This search covers 11 films that contain tungsten. It seeks a density of states near the Fermi level of 0.45 states/eV per atom (tolerance 0.03 states/eV per atom) and calculates it with PBEsol in VASP 6.6.1 for one candidate at a time. Earlier calculations give the following mean nearest-neighbour distance for the candidates.

```
candidate	crystal structure	film	mean nearest-neighbour distance (Å)
Ti3WC4(11-20)	R-3m	7.6 Å	2.063
NbW2Mo(010)	–	9 Å, Nb at the surface	2.671
W3Mo(010)	P2_1/m	4.4 Å	2.579
AgW3(111)	Cu3Au type	6.9 Å	2.728
Ti2NbWO8(001)	Immm	10.2 Å	1.919
WMo(010)	Cmme	8.9 Å	2.658
NbW(010)	Cmmm	11.3 Å	2.733
WP(100)	I4_1md	8.0 Å	2.389
InW(110)	–	9 Å, In at the surface	2.708
TiWSi4(110)	F222	6.1 Å	2.444
Ni4W(110)	I4/m	8.0 Å	2.451
```

The choice is guided by earlier results for films that contain tungsten: where the mean nearest-neighbour distance is larger, the density of states near the Fermi level is mostly higher as well.

Calculated first, WMo(010) has a density of states near the Fermi level of 0.81 states/eV per atom.

Too high, so next is WP(100), with its smaller mean nearest-neighbour distance (2.389 Å). It comes out at 0.51 states/eV per atom.

Above the target. A smaller mean nearest-neighbour distance is tried with Ti3WC4(11-20) (2.063 Å), which gives 0.37 states/eV per atom.

No match found. The expected mean nearest-neighbour distance runs from 2.063 Å to 2.389 Å, based on the results so far and the search rule. No untried candidate lies in this interval. The nearest result was that of WP(100), at 0.51 states/eV per atom.